Matching a chosen formation energy within a set of crystals that contain hafnium

The question here is which of 13 crystals that contain hafnium has a formation energy of −1.00 eV/atom, within 0.10 eV/atom. We calculate the formation energy one candidate at a time, with PBE in VASP 6.6.1.

We already have the mean atomic mass of all candidates. Here it is:

```json
[
  {"candidate": "HfTi4Fe24 (I-43m)", "mean atomic mass (u)": 58.97},
  {"candidate": "CaHfO2F2 (R3m)", "mean atomic mass (u)": 48.09},
  {"candidate": "Zr3HfO8 (Immm)", "mean atomic mass (u)": 48.35},
  {"candidate": "Hf2TiMoSi2 (P2_1/m)", "mean atomic mass (u)": 92.83},
  {"candidate": "BaHfAl2O6 (R3)", "mean atomic mass (u)": 46.58},
  {"candidate": "HfIn2SiO7 (Cm)", "mean atomic mass (u)": 49.84},
  {"candidate": "HfPbO3 (Pnma)", "mean atomic mass (u)": 86.74},
  {"candidate": "Hf9Cr3WP (P6_3/mmc)", "mean atomic mass (u)": 141.23},
  {"candidate": "HfTi2Pb3O9 (P-3m1)", "mean atomic mass (u)": 69.32},
  {"candidate": "MgHfZn4 (F-43m)", "mean atomic mass (u)": 77.39},
  {"candidate": "Hf2Al3C4 (P6_3/mmc)", "mean atomic mass (u)": 54.00},
  {"candidate": "HfSnSe4 (Cmmm)", "mean atomic mass (u)": 102.18},
  {"candidate": "HfCdSbN (P3m1)", "mean atomic mass (u)": 106.67}
]
```

The search draws on a trend seen in earlier results for crystals that contain hafnium: a higher mean atomic mass mostly comes with a higher formation energy. Our first calculation is for HfCdSbN, with a result of 0.00 eV/atom. We need to come down, so we try HfPbO3, whose mean atomic mass of 86.74 u is lower. The calculation gives −2.58 eV/atom. From the last two results, a linear estimate gives a mean atomic mass of about 98.95 u. HfSnSe4, at 102.18 u, is the closest remaining candidate, and the calculation gives −0.66 eV/atom. The last two results, joined by a straight line, point to a mean atomic mass near 99.45 u. Running Hf2TiMoSi2, whose mean atomic mass of 92.83 u is the nearest among those left, gives −0.72 eV/atom. The search ends here without a match. Based on the results so far and the rule that guided the search, the wanted crystal should have a mean atomic mass between 86.74 u and 92.83 u, but none of the untried candidates falls in that range. The closest result came from Hf2TiMoSi2, at −0.72 eV/atom.